### Search over biaxial strain in the (001) plane for a target mean nearest-neighbour distance in MnFeNi6 (Fm-3m)

Calculations with PBEsol in the unnamed plane-wave code were used to establish at which biaxial strain in the (001) plane the mean nearest-neighbour distance of MnFeNi6 (Fm-3m) comes to 2.46 Å, with a tolerance of 0.01 Å. Of all conceivable settings, runs are possible only at -2.25, -1.5, -0.75 and 0 %.

Starting at 0 % gave 2.48 Å. As the result is too high and stretching a crystal usually moves its atoms apart, the search was moved accordingly. With −1.5 %, 2.44 Å was obtained. A straight line through the last two runs reaches the target at about −0.75 %. The nearest available setting, −0.75 %, gave 2.46 Å. This is within the tolerance of the target, and the search was ended after three runs.